**Volume per atom of Zr2TiN3 (P-3m1) as a function of biaxial strain in the (0001) plane: locating a target value**

The question addressed here is which biaxial strain in the (0001) plane gives Zr2TiN3 (P-3m1) a volume per atom of 11.193 Å³, to within 0.010 Å³. Runs are carried out with MACE-MPA-0 in MACE. Calculations can be run only at the following settings: -1.5, -1, -0.5 and 0 %.

The first run, at −1.5 %, gives 11.170 Å³.

The value so far is too low. Since stretching a crystal usually gives it more volume, the next setting lies on the side this indicates, and −0.5 % gives 11.299 Å³.

The runs at −1.5 % and −0.5 % now bracket the target. A run at the intermediate setting −1 % gives 11.235 Å³.

The search ends without a match. Settings −1.5 % and −1 % are neighbours, and their results bracket the target of 11.193 Å³, yet both fall outside the tolerance. Of the two, −1.5 % comes closest, with 11.170 Å³, and linear interpolation puts the target at roughly −1.32 %.

For reference, the runs are summarised below in the sequence in which they were made.

| strain (%) | volume per atom (Å³) |
|---|---|
| −1.5 | 11.170 |
| −0.5 | 11.299 |
| −1 | 11.235 |